WMoSi3Ge (P4mm): setting the mean nearest-neighbour distance by changing the biaxial strain in the (001) plane

The target is a mean nearest-neighbour distance of 2.594 Å for WMoSi3Ge (P4mm), with a tolerance of 0.001 Å. The biaxial strain in the (001) plane is varied, and each setting is calculated with r2SCAN in VASP. Only the values 0, +0.75, +1.5 and +2.25 % can be sampled in the calculations.

The first run, at +2.25 %, gives 2.575 Å.

Run one used the outermost setting, and the value came out too low. The remaining settings are all on one side. The search moved to +1.5 %. This run gave 2.581 Å.

A straight line through the last two runs reaches the target at about −0.13 %. The nearest available setting is 0 %, which gives 2.594 Å.

The result is within the tolerance, so the search stops. In total we made three runs.